## How the share of Hf replaced by Ge controls the density of Hf3N4 (I-43d)

Using the unnamed code and r2SCAN, we look for the share of Hf replaced by Ge at which the calculated density of Hf3N4 (I-43d) equals 7.9 g/cm³, allowing a deviation of 0.4 g/cm³. The calculations in this exercise can only be run at the following settings: 0, 33.3, 66.7, 83.3 and 100 %.

We begin with a run at 100 %, which gives 5.8 g/cm³. Run one took an extreme setting and fell short. Settings on one side are all that is left. Trying 83.3 % gives 6.5 g/cm³. The last step went in the right direction but not far enough, so we go on to 33.3 %, which gives 9.0 g/cm³. A straight line through the last two runs reaches the target at about 55 %. The nearest available setting is 66.7 %, and it gives 7.7 g/cm³. Since the value now falls within the tolerance, no further runs are needed, and the search finishes after four runs.